The task is to find the biaxial strain in its plane at which NbTe2 (single layer) has a mean nearest-neighbour distance of 2.8195 Å, within 0.0010 Å. I use PBE calculations in GPAW for it. I can run the calculations at -1.2, 0, +1.2 and +2.4 % and at no other settings.

The first run, at 0 %, gives 2.8109 Å. So far the value comes out too low. I choose +2.4 % next because stretching a crystal usually moves its atoms apart, and it gives 2.8293 Å. A straight line through the last two runs reaches the target at about +1.1 %. The nearest setting available is +1.2 %, and it gives 2.8197 Å. That result is close enough to 2.8195 Å, and the search ends after three runs.